This section describes a search over 11 crystals that contain scandium. The target is a density of 5.89 g/cm³, with a tolerance of 0.09 g/cm³, and each density is computed with PBE in Quantum ESPRESSO 7.5, one candidate at a time.

We start from the known mean atomic mass of each candidate, listed here.

| candidate | mean atomic mass (u) |
|---|---|
| Sc2O3 (R-3c) | 27.58 |
| Sr2ScVO6 (P4/mmm) | 36.71 |
| ScCd3Ag4 (Im-3m) | 101.71 |
| Sc2FeNiO6 (R3) | 30.04 |
| Sc2FeBiO6 (R3) | 45.07 |
| ScAl3O6 (P-3m1) | 22.19 |
| YScN2 (Pmmn) | 40.47 |
| YScGaN3 (I4mm) | 40.93 |
| MgSc2SiO6 (P-6m2) | 23.83 |
| ScGa2InO6 (R3) | 39.52 |
| ScGa2B3N6 (P3m1) | 25.07 |

For crystals that contain scandium, earlier calculations show that the density is mostly higher where the mean atomic mass is higher. We made use of this trend when choosing candidates.

We start with Sc2O3, which gives 3.85 g/cm³. The last result falls short, so we go to YScGaN3, where the mean atomic mass is higher (40.93 u). The calculation gives 5.46 g/cm³. The next candidate is chosen with a straight line through the last two results, which meets the target at a mean atomic mass of about 44.50 u. This is closest to Sc2FeBiO6 (45.07 u), which gives 5.95 g/cm³. This is within the tolerance of the target value, so this crystal is the one we wanted and no further candidates need to be checked.